Which of 13 crystals that contain lead has a band gap of 2.8 eV, within 0.1 eV? Candidates are calculated one at a time, using HSE06@PBE in GPAW. The structures were relaxed beforehand with r2SCAN.

The table below gives the known mean atomic mass of each candidate.

```
candidate	structure	mean atomic mass (u)
Mg2PbSe2S	Cmc2_1	74
NbAlPb2O6	Amm2	63
Pb4Te2SeS	C2/m	149
BaZr2PbO6	P4/mmm	62
WPb2TeO8	I-4	71
CsPbBr3	Pnma	116
CdPbSe2	P6_3mc	119
SrPt2PbO6	P-6m2	78
KPbCl3	cubic perovskite	71
NbPb2BiO6	I4/m	81
HgPb3Se2S2	Cm	131
Cd2Pb3Se5	C2/m	124
Sr3Zr2PbO9	P4/mmm	53
```

The choice is guided by earlier results for crystals that contain lead. There, a higher mean atomic mass usually means a smaller band gap.

The search starts with Cd2Pb3Se5. The result is 0.9 eV. The value lies below the target. A candidate with a lower mean atomic mass is needed. Mg2PbSe2S, at 74 u, gives 2.8 eV. This crystal meets the target of 2.8 eV. The search stops.